This search looks among 13 crystals of space group Cm that contain nitrogen for one whose maximum zone-centre phonon frequency without LO shift is 604.5 cm⁻¹ within 10.0 cm⁻¹, calculating candidates one by one with MACE-MPA-0 in MACE. Values of the mean nearest-neighbour distance from earlier calculations are available for all candidates and appear in the table that follows.

| candidate | mean nearest-neighbour distance (Å) |
|---|---|
| Al5AsP2N2 | 2.074 |
| Sc4TiPN4 | 2.193 |
| Zr3Ti3MoN7 | 2.152 |
| Al2Ga4P3N3 | 2.079 |
| GaIn4Sb4N | 2.520 |
| In5BP3N3 | 2.115 |
| B5AsP2N2 | 1.751 |
| ZrTaNb5N7 | 2.176 |
| ZrHf2Ti3N6 | 2.135 |
| Ti3NbCN3 | 2.108 |
| Ti2TaN3 | 2.151 |
| GaIn3N4 | 2.074 |
| Y3AlSi6N8O6 | 1.771 |

Since earlier results for crystals of space group Cm that contain nitrogen show a larger mean nearest-neighbour distance mostly accompanying a lower maximum zone-centre phonon frequency without LO shift, the search among them relied on this tendency.

1. We begin with In5BP3N3, which gives 816.2 cm⁻¹.
2. The result is above the target, so GaIn4Sb4N, with a larger mean nearest-neighbour distance of 2.520 Å, is calculated next and gives 474.2 cm⁻¹.
3. Since the result lies below the target, we turn to a crystal with a smaller mean nearest-neighbour distance, namely Sc4TiPN4 (2.193 Å), which yields 491.9 cm⁻¹.
4. To raise the result, we choose a crystal with a smaller mean nearest-neighbour distance, ZrHf2Ti3N6 at 2.135 Å, which gives 609.4 cm⁻¹.

Since this result lies within the tolerance, the crystal is the one sought, and no further candidates were needed.